Finding the biaxial strain in the (0001) plane that gives Al4Ga2Sb4AsP (P3m1) the wanted volume per atom

For Al4Ga2Sb4AsP (P3m1), the volume per atom should come to 26.70 Å³, within 0.05 Å³, and the task is to find the biaxial strain in the (0001) plane that does this. Calculations are made with PBE in VASP 6.6.1. The setup allows runs at -2.4, -1.6, -0.8 and 0 %, with no settings in between or beyond these.

The run at 0 % comes out at 27.34 Å³. So far the result is too high. It is known that stretching a crystal usually gives it more volume. That points to -0.8 % as the next setting, and it gives 27.01 Å³. Linearly, the last two runs point to about -1.55 %. The run at -1.6 %, as close as the settings allow, gives 26.68 Å³. With this result inside the tolerance, the search is complete after three runs.